### Mg2SiO4 (Pnma): finding the strain along [100] under uniaxial stress that gives a chosen uniaxial stress

The question is which strain along [100] under uniaxial stress gives Mg2SiO4 (Pnma) a uniaxial stress of 2.161 GPa, to within 0.200 GPa. I answered it with rigid-ion Morse calculations in LAMMPS. Runs are only available at -1.6, -0.8, +0.8 and +1.6 %.

At -1.6 % the result is -2.383 GPa. Since more stretching needs more tensile stress and the value so far is too low, +0.8 % is the next setting to try. It gives 1.099 GPa. Drawing a straight line through the last two results gives about +1.53 %. At +1.6 %, the closest setting, the result is 2.150 GPa. That meets the target of 2.161 GPa within the tolerance, so no further runs are needed.